## Sifting through crystals that contain indium in pursuit of a given volume per atom

Among 14 crystals that contain indium, is there one whose volume per atom comes to 18.962 Å³, within 0.900 Å³? The volume per atom of each candidate is worked out in turn, using SevenNet-l3i5 in SevenNet 0.13.0. The candidates and their known values of mean atomic mass are these:

<table>
<tr><th>candidate</th><th>structure</th><th>mean atomic mass (u)</th></tr>
<tr><td>Ga2In2SbN3</td><td>P1</td><td>66.61</td></tr>
<tr><td>AlIn3AsP3</td><td>R3m</td><td>67.41</td></tr>
<tr><td>InAuTeSe</td><td>P3m1</td><td>129.59</td></tr>
<tr><td>Ga5InSb3AsP2</td><td>Cm</td><td>80.47</td></tr>
<tr><td>Sc2AlInN4</td><td>I4/mmm</td><td>35.97</td></tr>
<tr><td>NaIn3P2Te2</td><td>P-4m2</td><td>85.57</td></tr>
<tr><td>In2SbP</td><td>R-3m</td><td>95.59</td></tr>
<tr><td>GaIn4Sb5</td><td>Cm</td><td>113.78</td></tr>
<tr><td>LiInS2</td><td>P3m1</td><td>46.47</td></tr>
<tr><td>InTe</td><td>I4/mcm</td><td>121.21</td></tr>
<tr><td>InPt5As</td><td>P4/mmm</td><td>166.45</td></tr>
<tr><td>Sc2InN3</td><td>C2/m</td><td>41.13</td></tr>
<tr><td>Al3In2CuO8</td><td>Cm</td><td>35.87</td></tr>
<tr><td>In3SbAsN</td><td>P3m1</td><td>92.52</td></tr>
</table>

Among crystals that contain indium, a higher mean atomic mass has usually gone hand in hand with a larger volume per atom. That pattern steers the search. First up is GaIn4Sb5: its volume per atom comes out at 35.189 Å³. Since the value is above the target, a crystal with a lower mean atomic mass comes next. Al3In2CuO8, whose mean atomic mass is 35.87 u, yields 11.388 Å³. From the last two results, the linear estimate is a mean atomic mass of about 60.66 u. Ga2In2SbN3 comes nearest among those not yet tried, with 66.61 u, and gives 18.715 Å³. That settles it: this is the crystal that meets the target of 18.962 Å³.